This section locates the pressure at which the calculated mean nearest-neighbour distance of In2CdSiO6 (P4/mmm) equals 2.017 Å, within 0.002 Å. All runs use MACE-MPA-0 in MACE 0.3.16. Runs can be carried out only at 0, 4, 8 and 16 GPa, with no intermediate settings.

We start at 16 GPa and obtain 1.983 Å. 8 GPa is chosen next because the value is too low and pressure usually brings the atoms closer together. This run gives 2.000 Å. The last two results, joined by a straight line, meet the target at roughly 0.0 GPa. At 0 GPa, the nearest setting, the calculation yields 2.018 Å. This value falls inside the tolerance, which concludes the search.